Finding the biaxial strain in the (100) plane that gives MgGeO3 (Cmcm) a specified density

At which biaxial strain in the (100) plane does the density of MgGeO3 (Cmcm) come to 5.34 g/cm³, within 0.01 g/cm³? Calculations with PBEsol, carried out in the unnamed code, are used to answer this. Calculations can be carried out only at the following settings: -1, -0.5, 0, +0.5 and +1 %.

The initial calculation at 0 % yields 5.25 g/cm³. The current value is too low. It is known that stretching a crystal usually lowers its density, so the search continues with -0.5 %, which yields 5.29 g/cm³. Taking the last two runs and assuming a straight line, the target is expected near -1.12 %. The nearest possible setting is -1 %, and it gives 5.34 g/cm³. This lies within the tolerance of the target value, and no further runs are needed.

For reference, all runs are collected in the following table in the sequence in which they were made.

```json
[
  {"strain (%)": 0, "density (g/cm³)": 5.25},
  {"strain (%)": -0.5, "density (g/cm³)": 5.29},
  {"strain (%)": -1, "density (g/cm³)": 5.34}
]
```